Which pressure brings the lattice parameter a of YNbO4 (Cmmm) to 6.897 Å? We accept anything within 0.006 Å. To find out, we run MACE-MPA-0 in MACE. The catch is that runs exist for 0, 3, 6 and 12 GPa and for nothing in between.

We start at 0 GPa. The result is 6.967 Å. The value came out too high. What we know is that pressure usually shortens the lattice parameters. So 3 GPa is the sensible next step. It gives 6.932 Å. The last two runs define a straight line. That line reaches the target around 6.0 GPa. So we go to 6 GPa, which gives 6.898 Å. That is close enough to the target. The search took three runs.